Screening crystals of space group Amm2 by formation energy

We search 10 crystals of space group Amm2 for a formation energy of −0.7813 eV/atom, with a tolerance of 0.0900 eV/atom. Candidates are calculated one by one using MACE-MPA-0 in MACE 0.3.16. Earlier calculations give the mean nearest-neighbour distance for every candidate. These values are collected in the following table.

```
candidate     mean nearest-neighbour distance (Å)
Li2TaNbO6                                   1.924
Ga3AlAs4                                    2.480
Ta2Au2P3Cl3                                 2.481
Zn3CdS4                                     2.383
CrW2CN2                                     2.121
Mn3Cu3Sn2                                   2.642
La4Se3S2O2                                  2.603
Zr2Hf2TaNbN6                                2.227
Ni2Pd3PtSi3                                 2.378
Sr2NbBiO6                                   2.054
```

The search is guided by earlier results for crystals of space group Amm2: where the mean nearest-neighbour distance is larger, the formation energy is mostly higher too.

The first candidate is Sr2NbBiO6. Its formation energy comes out as −2.5284 eV/atom. This is too low, so the next candidate has a larger mean nearest-neighbour distance: Ta2Au2P3Cl3, with 2.481 Å. It gives −0.4053 eV/atom. A straight line through the last two results puts the target at a mean nearest-neighbour distance of about 2.405 Å. Of those left, Zn3CdS4 comes nearest (2.383 Å), and it gives −0.7527 eV/atom. This crystal is the one that was looked for, and the search ends.